Runs with PBE in ABINIT 10.8.3 determine at which pressure the lattice parameter a of AlGaIn2N4 (P3m1) comes to 3.3417 Å, within 0.0040 Å. Runs are possible only at the following settings: 0, 3, 6, 9 and 12 GPa.

The first run, at 0 GPa, gives 3.3680 Å.

So far the result is too high, and because pressure usually shortens the lattice parameters, the search moves to 6 GPa: 3.3219 Å.

A linear estimate through the last two results gives about 3.4 GPa. Nearest available is 3 GPa: 3.3438 Å.

That is close enough to the target, so the search stops here.

The runs, in the order in which they were carried out, are as follows.

\begin{tabular}{lr}
\hline
pressure (GPa) & a (Å) \\
\hline
0 & 3.3680 \\
6 & 3.3219 \\
3 & 3.3438 \\
\hline
\end{tabular}